### Finding the share of La replaced by Lu at which La2Zr2O7 (Fd-3m) reaches a target band gap

Calculations with PBEsol in the unnamed plane-wave code were used to determine the share of La replaced by Lu at which La2Zr2O7 (Fd-3m) attains a band gap of 3.39 eV, within 0.08 eV. Within this study, runs can be made at 0, 25, 50, 75 and 100 % and at no other setting.

We started at 75 %, which gives 2.59 eV. A second run at 50 %, made because the first value was too low and the direction not yet known, yields 2.98 eV. The linear estimate from the last two runs is about 24 %. Choosing the nearest setting, 25 %, gives 3.43 eV. Since this result is within the tolerance, no further runs were needed. In total, the search took three runs.